Among 15 crystals of space group I-4, a crystal with a minimum direct gap of 1.131 eV, within 0.200 eV, was sought. Candidates were calculated one after another using r2SCAN in GPAW. The geometries had been relaxed with a different method, PBEsol, prior to these calculations.

For each candidate, the mean atomic mass was known beforehand:

```
candidate   mean atomic mass (u)
AlGaCu2Te4                 91.77
ScAl2GaN4                  28.08
Li3TlH8N4                  18.08
BPO4                       17.63
BPSe4                      59.61
ZnIn2Se4                   87.27
BPS4                       28.34
NaLiGa2Te4                 84.97
ZnGa2S4                    47.58
Al2CdSe4                   68.89
HgAl2Se4                   81.49
LaPS4                      49.69
CdGePbS4                   74.35
MgAg2SnS4                  60.87
ZrHfSiGeO8                 41.54
```

In earlier results for crystals of space group I-4, a smaller minimum direct gap was mostly found where the mean atomic mass was higher. This trend guided the search.

For the first candidate, ZnIn2Se4, the calculated minimum direct gap was 1.475 eV.

To bring the value down toward the target, AlGaCu2Te4 was taken next for its higher mean atomic mass of 91.77 u. The result was 1.100 eV.

This crystal was within the tolerance of the target, and the search ended after two runs.